Step by step: reaching a chosen mean nearest-neighbour distance in Ag (fcc) by changing the pressure

We want to find the pressure at which Ag (fcc) has a mean nearest-neighbour distance of 2.8539 Å, allowing 0.0020 Å either way. Each run is a calculation with AM05 in VASP. Runs are available at 0, 1.5, 3 and 4.5 GPa and at no other settings.

We start at 0 GPa and get 2.8657 Å. The value so far is too high. We know that pressure usually brings the atoms closer together, so the next setting to try is 3 GPa. It gives 2.8424 Å. A straight line through the last two runs reaches the target at about 1.5 GPa. The nearest available setting is 1.5 GPa, which gives 2.8536 Å. We are now close enough to the target of 2.8539 Å, and the search is complete after three runs.